## Finding the pressure at which Mg2FeH6 (Fm-3m) reaches a given Debye temperature

For Mg2FeH6 (Fm-3m), the pressure is sought at which the Debye temperature comes to 857 K within 7 K. The runs use PBEsol in VASP 6.6.1. Calculations are available only at the following settings: 0, 5, 10 and 20 GPa.

The first run, at 0 GPa, gives 813 K. Because the first setting lay at the limit of the range and the value came out too low, only one side is left to search. The run at 5 GPa gives 858 K. With this value inside the tolerance, the search is complete after two runs.